My question here is which of 10 crystals of space group Cmcm reaches an effective electron mass of 0.61 mₑ, with a tolerance of 0.02 mₑ. I answered it by calculating candidates one after another with PBE in VASP 6.6.1. The following table summarises the band gap of each candidate, taken from calculations carried out earlier.

| candidate | band gap (eV) |
|---|---|
| ZnPtO3 | 1.1 |
| Ca4BiSbO | 0.9 |
| BaSrZr2O6 | 3.4 |
| Li4SiO4 | 5.3 |
| SrCuBiSe3 | 1.1 |
| CsAgCl2 | 2.3 |
| Sc3AlInN5 | 0.5 |
| BaCaZr2O6 | 3.5 |
| CsCuCl2 | 1.9 |
| Ga2Tl2Te3S | 0.6 |

For crystals of space group Cmcm, previous results indicate that the effective electron mass is mostly larger when the band gap is larger. This tells me which candidate to take next.

The search starts with SrCuBiSe3. Its effective electron mass is 0.27 mₑ.

Since the value falls short of the target, the next candidate should have a larger band gap. I chose BaCaZr2O6 (3.5 eV) and obtained 0.67 mₑ.

A straight line through the last two results puts the target at a band gap of about 3.1 eV. Of the remaining candidates, BaSrZr2O6 comes nearest, at 3.4 eV, and it gives 0.61 mₑ.

With this, I have found the crystal sought. The search took three runs.